**Determination of the shear strain between [11-20] and [1-100] that yields a target minimum direct gap in CsCdBr3 (P6_3/mmc)**

At which shear strain between [11-20] and [1-100] does the minimum direct gap of CsCdBr3 (P6_3/mmc) come to 3.06 eV, within 0.01 eV? This is determined from revPBE calculations carried out in GPAW. The calculations were performed on structures relaxed beforehand with PBEsol. The available runs are restricted to 0, +1.8, +3.6 and +5.4 %, and no intermediate settings can be computed.

The initial run is made at 0 % and yields 3.10 eV.

The search began at an extreme of the available settings. The value obtained there was too high, which leaves only settings on one side. Of these, +1.8 % is taken next and gives 3.07 eV.

Since this is within the tolerance, the search terminates here, having required two runs.